The biaxial strain in the (100) plane at which Sb4Te3S3 (C2/m) reaches a target density

For Sb4Te3S3 (C2/m), we search for the biaxial strain in the (100) plane that gives a density of 5.73 g/cm³ within 0.01 g/cm³. The calculations use PBE+D3(BJ) in VASP 6.6.1. Only the settings -1.5, -0.75, 0, +0.75 and +1.5 % are open to calculation.

The first run, at 0 %, gives 5.68 g/cm³. So far the result is too low, and stretching a crystal usually lowers its density. The search therefore continues with −0.75 % and obtains 5.73 g/cm³. With this value inside the tolerance, no further run is needed.